The volume per atom of Li2TaNbO6 (R-3) as we varied the strain along [0001] under uniaxial stress

The question was at which strain along [0001] under uniaxial stress the volume per atom of Li2TaNbO6 (R-3) would reach 11.00 Å³, within 0.01 Å³, and we answered it with SevenNet-l3i5 calculations in SevenNet 0.13.0. Only the settings -0.75, 0, +0.75 and +1.5 % are admissible for the calculations.

Our first try was at +1.5 %, which came out at 11.09 Å³. Since stretching a crystal usually gives it more volume, and our value was too high, we went to +0.75 % next. It came out at 11.06 Å³.

Joining the last two results with a straight line pointed to about -0.75 % for the target. The run at -0.75 %, the nearest available setting, gave 11.00 Å³. So we had hit the target within the tolerance and stopped.

To keep track, we put all of those runs into one table, in the order we ran them.

```
strain (%),volume per atom (Å³)
1.5,11.09
0.75,11.06
-0.75,11.00
```